This section looks for the biaxial strain in the (001) plane that brings the volume per atom of SiGe (P2_1/m) to 22.238 Å³ within 0.070 Å³. Each run is a PBE calculation in GPAW. The available settings are -2, -1, 0, +1 and +2 %. Nothing in between can be computed.

At -1 %, our first calculation gives 21.747 Å³.

A value that is too low has to be corrected, and because stretching a crystal usually gives it more volume, the correction means going to 0 %. That run gives 22.083 Å³.

The last step went the right way but not far enough, so we go further, to +1 %. That gives 22.433 Å³.

The target of 22.238 Å³ lies between the results for the neighbouring settings 0 % and +1 %, but neither result is within the tolerance. The closer of the two is 0 %, with 22.083 Å³. A straight line between the two results reaches 22.238 Å³ at about +0.4 %.